For SiGe (wurtzite), we looked for the biaxial strain in the (0001) plane at which the elastic constant C33 was 165.80 GPa, give or take 1.00 GPa. We ran PBEsol in Quantum ESPRESSO 7.5 at one setting after another. We restricted ourselves to 0, +1.2, +2.4 and +3.6 %, because no calculations could be carried out at any other setting.

We began with a run at 0 %, which gave 191.77 GPa. We had started at one end of the range, and the result there was already too high. Because no setting lay further out on that side, the search could only continue in the other direction. The next run used +2.4 % and returned 173.41 GPa. From the last two points, a straight line gave about +3.4 % for the target. The nearest available setting was +3.6 %. It gave 166.26 GPa. That result fell within the tolerance of the target, and we ended the search after three runs.